Finding the right biaxial strain in the (100) plane for a chosen density in VO2 (C2/m)

At which biaxial strain in the (100) plane does the density of VO2 (C2/m) reach 3.973 g/cm³, to within 0.006 g/cm³? Calculations with PBE in the unnamed plane-wave code can answer that. Not every setting is open to calculation. Runs can be carried out at -1, 0, +1 and +2 % only.

Starting at 0 %, the calculation gives 4.019 g/cm³.
It is well established that stretching a crystal usually lowers its density. Given that the current value is too high, +1 % is the natural next choice, and it yields 3.984 g/cm³.
The direction was right but the distance was not, so +2 % comes next, with a result of 3.955 g/cm³.
The two neighbouring settings +1 % and +2 % straddle the target of 3.973 g/cm³, but neither result is close enough to count. The smaller miss belongs to +1 %, with 3.984 g/cm³. Joining the two results with a straight line puts the target at about +1.4 %.